## ReSnS4 (P2/m): solving for the pressure at a given lattice parameter a

Target: a lattice parameter a of 5.29 Å for ReSnS4 (P2/m), give or take 0.02 Å. The setting to find is the pressure. Calculations are done with r2SCAN+rVV10 in VASP 6.6.1. The available settings are 0, 2, 4 and 6 GPa. There are no runs at any other setting.

At 0 GPa, the result is 5.54 Å. We know that pressure usually shortens the lattice parameters. With the current value too high, that points to 2 GPa, and the run there gives 5.36 Å.

Right direction, too short a step. So we go on to 4 GPa, which gives 5.24 Å. So the target of 5.29 Å is bracketed by the neighbours 2 GPa and 4 GPa, yet both fall outside the tolerance. That ends the search with no setting found. 4 GPa is closest, giving 5.24 Å. On a straight line between the two, the target would sit at about 3.2 GPa.

Written out in one place, the runs above in the order they were made:

```json
[
  {"pressure (GPa)": 0, "a (Å)": 5.54},
  {"pressure (GPa)": 2, "a (Å)": 5.36},
  {"pressure (GPa)": 4, "a (Å)": 5.24}
]
```